A wanted volume per atom for Ta2Nb2AsP3 (Cm) by adjusting the biaxial strain in the (010) plane

The question is which biaxial strain in the (010) plane gives Ta2Nb2AsP3 (Cm) a volume per atom of 15.654 Å³, with a tolerance of 0.040 Å³. PBEsol calculations in Quantum ESPRESSO settle it. Runs are restricted to -2.4, -1.2, 0, +1.2 and +2.4 %, and the search is confined to these settings.

First, 0 %: the run gives 15.889 Å³.

It is known that stretching a crystal usually gives it more volume. Because the current value is too high, the next run used -1.2 % and obtained 15.672 Å³.

Since the result is within the tolerance, the search ends.